The 10 bismuth-doped crystals that contain germanium are searched for a change in volume per atom of 1.425 %, within 0.100 %, by calculating one candidate at a time with PBEsol in VASP.

Earlier calculations give the following values of distance to the site's neighbours for the candidates:

| candidate | crystal structure | defect | mean distance to neighbours (Å) |
|---|---|---|---|
| Si2Ge3Sn | P3m1 | Bi-doped, cell of 24 atoms | 2.723 |
| Si2GeSnO8 | Cmmm | Bi-doped, cell of 48 atoms | 2.141 |
| Si2GeSn | R3m | Bi-doped, cell of 28 atoms | 2.684 |
| Ge2TeS | Pm | Bi-doped, −1% biaxial strain in the (001) plane, cell of 32 atoms | 2.906 |
| Si2GeN4 | Cc | Bi-doped, cell of 28 atoms | 2.155 |
| GeSn3O8 | P2/m | Bi-doped, cell of 24 atoms | 2.178 |
| GeSn | P3m1 | Bi-doped, cell of 24 atoms | 2.890 |
| Si3Ge3SnC | Pmm2 | Bi-doped, cell of 32 atoms | 2.696 |
| Si6GeSn | P-42m | Bi-doped, cell of 32 atoms | 2.642 |
| SiGe3Sn2N8 | Pm | Bi-doped, cell of 28 atoms | 2.158 |

Earlier results for bismuth-doped crystals that contain germanium show that a larger distance to the site's neighbours mostly goes with a smaller change in volume per atom. This guides the choice among the candidates.

The first candidate is Bi-doped Si2GeSnO8, with a change in volume per atom of 3.813 %. This is too high, so a crystal with a larger distance to the site's neighbours comes next: Bi-doped Si6GeSn, with 2.642 Å. It gives 0.346 %. Too low, hence a smaller distance to the site's neighbours. Bi-doped GeSn3O8, at 2.178 Å, gives 3.277 %. Distance to the site's neighbours of the wanted crystal, as inferred from the results and the search rule: between 2.178 Å and 2.642 Å. No untried candidate lies in this range, so the search stops here. The closest value, 0.346 %, belongs to Bi-doped Si6GeSn.